Screening point defects in crystals that contain magnesium for a target maximum gap near the Fermi level

This search covers 13 point defects in crystals that contain magnesium and targets a maximum gap near the Fermi level of 2.55 eV within 0.07 eV. The maximum gap near the Fermi level is calculated for each candidate in turn, with PBE in VASP 6.6.1. We start from the change in volume per atom of the candidates, as found in earlier calculations.

| candidate | crystal structure | defect | change in volume (%) |
|---|---|---|---|
| Mg3Zn2CdO6 | P3m1 | N-doped, cell of 36 atoms | -0.328 |
| MgZn4O5 | R3m | 8.33% Ga | 0.704 |
| MgZn2CdO4 | Pm | Ag-doped, cell of 32 atoms | -0.411 |
| MgSn2O3 | P2_1/m | Sb-doped, cell of 24 atoms | -3.304 |
| MgZn2Cd3S6 | P3m1 | Li-doped, cell of 36 atoms | -1.565 |
| MgAlGaO4 | R3m | Si-doped, cell of 28 atoms | 4.534 |
| MgZnSe2 | P-4m2 | 25% Fe | -1.939 |
| MgZnO2 | R-3m | Sb-doped, −1.6% biaxial strain in the (0001) plane, cell of 28 atoms | 3.744 |
| MgZn3O4 | Amm2 | Fe-doped, cell of 32 atoms | 0.162 |
| MgSiN2 | R-3m | Au-doped, cell of 28 atoms | 4.030 |
| NaMgBO3 | C2/c | 25% Ge | 8.488 |
| Mg2ZnCdO4 | Pm | Ga-doped, cell of 32 atoms | 0.406 |
| LiMgVO4 | Cmcm | N-doped, cell of 28 atoms | 1.185 |

Earlier results for point defects in crystals that contain magnesium show that those with a larger change in volume per atom mostly have a larger maximum gap near the Fermi level, which guides our choice among them.

We start with Sb-doped MgSn2O3, which gives 1.17 eV.

The value is too low, and Sb-doped MgZnO2, having a larger change in volume per atom of 3.744 %, is therefore examined. It gives 2.09 eV.

The last two results point, on a straight line, to a change in volume per atom of about 7.268 %. The nearest remaining crystal is NaMgBO3 with 25% Ge, with 8.488 %, giving 2.57 eV.

The search ends here, since this crystal is the one that matches 2.55 eV.